This entry determines the biaxial strain in the (0001) plane at which the strain normal to the plane of Pb3Se2S (P-3m1) reaches -0.868 %, within 0.200 %, using PBEsol calculations in GPAW 26.7.0. Of all possible settings, only -1.5, -0.75, +0.75 and +1.5 % are covered by calculations.

At +1.5 %, the starting point, the result is -1.652 %. At this point the value is too low. From physics, a crystal that is stretched in a plane usually gets thinner across it, so +0.75 % comes next, with a result of -0.827 %. The search is complete after two runs, since the result lies within the tolerance. For exactly -0.868 %, interpolating between runs gives a setting of about +0.787 %.